For GaAlAs2 (Pmc2_1), the share of As replaced by P is sought at which the volume per atom equals 21.56 Å³ within a tolerance of 0.10 Å³. The calculations use MACE-MPA-0 in MACE 0.3.16. At settings other than 0, 25, 50, 75 and 100 %, no runs could be done.

The search begins at 100 %, where the result is 20.93 Å³. Since the search began at an end of the range and the result there is too low, only one side of the range is left to examine. The calculation at 50 % gives 22.21 Å³. A linear estimate from the last two results places the target near 75 %. The run is made at 75 %, the closest available setting, and yields 21.53 Å³. With this value the tolerance is met, and the search is complete.